The question addressed is which of 9 crystals that contain molybdenum reaches a mean nearest-neighbour distance of 1.939 Å, within 0.030 Å. The mean nearest-neighbour distance is obtained candidate by candidate from AM05 calculations in SIESTA. Known values of the mean atomic mass are listed for each candidate in the table below.

\begin{tabular}{lrr}
\hline
candidate & structure & mean atomic mass (u) \\
\hline
Cs2MoBr6 & Fm-3m & 93 \\
ZrHfTiMoSi8 & P2 & 53 \\
Li2MoSnO6 & R3 & 32 \\
W5Mo3 & R32 & 151 \\
Ti3Mo3Si5 & Cm & 52 \\
Rb4MoS4 & P-43m & 63 \\
ZrMoN2 & P4/mmm & 54 \\
ZrMo5N6 & C2/m & 55 \\
Ta3MoC4 & Pm-3m & 86 \\
\hline
\end{tabular}

Among crystals that contain molybdenum, a higher mean atomic mass has in earlier results mostly gone with a larger mean nearest-neighbour distance, and the selection is guided accordingly. The search begins with W5Mo3, which gives 2.583 Å. The value is above the target. A lower mean atomic mass is therefore sought, and Rb4MoS4 (63 u) is calculated next, giving 2.768 Å. The result for Rb4MoS4 moved away from the target, contrary to the rule of thumb. The mean atomic mass is evidently not the only factor, and the search continues. Since the result is too high, the search moves to a lower mean atomic mass. The candidate Li2MoSnO6, whose mean atomic mass is 32 u, gives 1.956 Å. This result matches the target within the tolerance, so the crystal is the one being looked for. The search required three runs.